The question considered here is which of 11 crystals that contain beryllium has a band gap of 7.804 eV, within 0.100 eV. The band gap is calculated for one candidate at a time with optB88-vdW in VASP. Listed below is the mean nearest-neighbour distance of each candidate, as found in earlier calculations.

| candidate | structure | mean nearest-neighbour distance (Å) |
|---|---|---|
| Na2BeSnS4 | I-4 | 2.3243 |
| Li2BeSnS4 | I-4 | 2.2401 |
| CaBe2P2 | P-3m1 | 2.3657 |
| BeO | wurtzite | 1.6528 |
| Be2HgP2 | P-3m1 | 2.3457 |
| BeAg2SnS4 | I-4 | 2.2715 |
| Be2PbP2 | P-3m1 | 2.3858 |
| ZnBeTe2 | Pmc2_1 | 2.5103 |
| MgBe2P2 | P-3m1 | 2.3026 |
| BeAu2SnS4 | I-4 | 2.2657 |
| ZnBeS2 | Pmc2_1 | 2.1739 |

Within crystals that contain beryllium, earlier calculations show that a smaller band gap mostly accompanies a larger mean nearest-neighbour distance. Candidates are chosen with this in mind.

1. The first calculation concerns CaBe2P2, and the result is 0.861 eV.
2. Since the value is too low, BeO is calculated next, its mean nearest-neighbour distance (1.6528 Å) being smaller. The result is 7.744 eV.

Its value lies within the tolerance, and this crystal is accordingly the one that was sought. The search required two runs.